Which of 13 crystals that contain gallium has a maximum zone-centre phonon frequency without LO shift of 186.8 cm⁻¹, within 20.0 cm⁻¹? Candidates are calculated one at a time with PET-MAD-S 1.6 using UPET.

Each candidate has a known mean atomic mass. These values are listed here.

```
candidate,structure,mean atomic mass (u)
AgGaS2,I-42d,60.43
GaIn2Sb2P,Cm,95.64
GaIn2AsP2,P-3m1,72.71
GaIn2As2P,Cm,80.03
Y4GaSb,R-3m,91.18
GaB3P4,Cm,28.26
Ga4PN3,P-43m,43.99
Ga2In2P3F3,R3,51.90
CaGa2Sb2,R-3m,84.61
GaIn3Sb3P,Pmm2,101.30
GaIn3S4,I-42m,67.80
GaInBi2,P-4m2,150.63
Ga3In5,Pmmm,97.91
```

Candidates are chosen with one trend in mind. In earlier results for crystals that contain gallium, those with a higher mean atomic mass mostly show a lower maximum zone-centre phonon frequency without LO shift.

The first candidate is Ga4PN3. Its maximum zone-centre phonon frequency without LO shift comes out as 567.0 cm⁻¹. The result is above the target. The next candidate should have a higher mean atomic mass. That is GaIn3Sb3P, at 101.30 u, which gives 288.4 cm⁻¹. This is too high. So a crystal with a higher mean atomic mass is next: GaInBi2, with 150.63 u. It gives 177.9 cm⁻¹. This crystal is the one that was searched for.